Target: a maximum zone-centre phonon frequency without LO shift of 207 cm⁻¹ for GaN (rock salt), within 20 cm⁻¹. The biaxial strain in the (001) plane is varied. Runs use SevenNet-0+D3(BJ) in SevenNet. Runs are available only at -4.5, -3, -1.5 and 0 %.

The first run is at 0 %. It gives 170 cm⁻¹. First run: extreme setting, value too low. Remaining settings lie on one side. Run at −1.5 % gives 271 cm⁻¹. No setting meets the target. The target of 207 cm⁻¹ lies between the results for −1.5 % and 0 %, but neither is within the tolerance. The closest is 0 %, with 170 cm⁻¹. A straight line between the two results reaches 207 cm⁻¹ at about −0.5 %.